At which biaxial strain in the (0001) plane does the maximum zone-centre phonon frequency without LO shift of ZrSiC2 (P6_3mc) reach 789.8 cm⁻¹, within 0.7 cm⁻¹? We answer this with PBEsol calculations in VASP 6.6.1. Runs can be performed at 0, +1, +2 and +3 %, but not at any intermediate setting.

A first run at 0 % gives 799.3 cm⁻¹. The first run used an end setting of the range and gave a value that is too high, so only settings on one side remain. We therefore continue with +1 %, which gives 794.6 cm⁻¹.

Drawing a straight line through the latest two points puts the target near +2.0 %. At +2 %, the closest setting, the result is 790.0 cm⁻¹. This is within the tolerance, so the search ends here after three runs.

The runs are gathered in the table that follows, in the order they were performed.

```
strain (%)	max. phonon at Γ, no LO shift (cm⁻¹)
0	799.3
1	794.6
2	790.0
```